Screening of crystals of space group R-3c for a set Debye temperature

Here, 8 crystals of space group R-3c are candidates, and the task is to find one whose Debye temperature is 514 K, within 10 K. Debye temperature is calculated for each in turn with PBE in the unnamed code.

The table below lists the volume per atom of each candidate, taken from earlier calculations.

```
candidate  volume per atom (Å³)
ScBS3                    19.462
CoCO3                     9.545
Ga2S3                    18.725
AlBO3                     8.157
GaBO3                     8.912
Ga2O3                    10.060
InBO3                    10.876
ScBO3                    10.255
```

Among crystals of space group R-3c, a larger volume per atom has mostly gone with a lower Debye temperature in earlier results. The search uses this as a guide. The search begins with Ga2S3, which gives 320 K. Since the result is too low, ScBO3 is chosen for its smaller volume per atom (10.255 Å³). It gives 740 K. Since the result is too high, InBO3 is chosen for its larger volume per atom (10.876 Å³). It gives 536 K. Across three runs, the search did not find the wanted crystal. Going by the results and the guiding rule, its volume per atom ought to be between 10.876 Å³ and 18.725 Å³. None of the untried candidates is in that range. The closest result came from InBO3, at 536 K.